For Zr5Te4 (I4/m), the biaxial strain in the (001) plane is varied until the mean nearest-neighbour distance comes to 2.9358 Å, within 0.0030 Å. The calculations use r2SCAN in VASP. Runs are possible at -4.5, -3, -1.5 and 0 % only.

A first calculation at 0 % yields 2.9531 Å. The search moves to -3 %, because the value is too high and stretching a crystal usually moves its atoms apart. At -3 % the result is 2.9134 Å. From the last two runs, a linear estimate gives roughly -1.3 %. The closest setting that can be used is -1.5 %. It yields 2.9367 Å. This is within the tolerance, and the search ends after three runs.